### Search among crystals that contain indium for a given mean nearest-neighbour distance

Among 11 crystals that contain indium, we search for one with a mean nearest-neighbour distance of 2.448 Å, within 0.020 Å. Candidates are calculated one at a time with PBE+D3(BJ) in VASP. Known values of the mean atomic mass for the candidates:

```
candidate      structure  mean atomic mass (u)
In2SeS             P-6m2                    85
AlInTeSe2             Cm                    85
Al2Ga5InSe8         P3m1                    72
AlGa3In4Se5S3         Pm                    74
AlGaIn2Se6            Cm                    80
Ga3InN4             P3m1                    48
VInP2Br2           P-6m2                    65
InAgBi              Imm2                   144
GaInS2             P-6m2                    62
InB6Sb7             Fmm2                    74
Al3InP4            I-42m                    40
```

Earlier results for crystals that contain indium show that those with a higher mean atomic mass mostly have a larger mean nearest-neighbour distance, which guides the choice.

We start with AlInTeSe2, which gives 2.619 Å.

This is too high, so a crystal with a lower mean atomic mass is next: Al2Ga5InSe8, at 72 u. It gives 2.490 Å.

A straight line through the last two results puts the target at a mean atomic mass of about 68 u. Of those left, VInP2Br2 comes nearest (65 u) and gives 2.601 Å.

The result for VInP2Br2 moved away from the target, against the rule of thumb, so the mean atomic mass does not decide alone. The search continues. Since the value exceeds the target, Ga3InN4 follows, with a lower mean atomic mass (48 u) and a result of 1.972 Å.

By a straight line through the two latest results, the target lies near a mean atomic mass of 61 u. GaInS2, at 62 u, is nearest and gives 2.441 Å.

The result is within tolerance, and the search ends with this crystal after five runs.